**Screening of crystals of space group Cm for a specified band gap**

To find which of 15 crystals of space group Cm reaches a band gap of 3.356 eV to within 0.100 eV, candidates were calculated in turn using PBEsol as implemented in SIESTA.

The candidates and their formation energy, as known from earlier calculations, are set out below.

| candidate | formation energy (eV/atom) |
|---|---|
| TaNbC2 | -0.70 |
| NaLaZr2O6 | -3.41 |
| Ta2W3CN4 | -0.92 |
| K2IBrO6 | -0.98 |
| K4AgAuBiSb | -0.41 |
| K4AgAuSbP | -0.45 |
| TaNb5C3N3 | -1.06 |
| Na4SiGeO6 | -2.17 |
| Al2InN3 | -1.09 |
| Si2Ge3Sn5 | 0.08 |
| Ge4Sn3C3 | 0.64 |
| SiGe | 0.01 |
| SnPb4TeS4 | -0.56 |
| Cs2IBrO6 | -1.02 |
| ZrTa3WC5 | -0.64 |

The choice was guided by earlier results for crystals of space group Cm, in which a higher formation energy usually accompanied a smaller band gap.

The initial candidate, Ge4Sn3C3, has a calculated band gap of 0.000 eV. The value being too low, the search turns to Na4SiGeO6, which has a lower formation energy (-2.17 eV/atom). Its calculated value is 3.257 eV. This crystal is therefore the one that was sought, and the search ended there.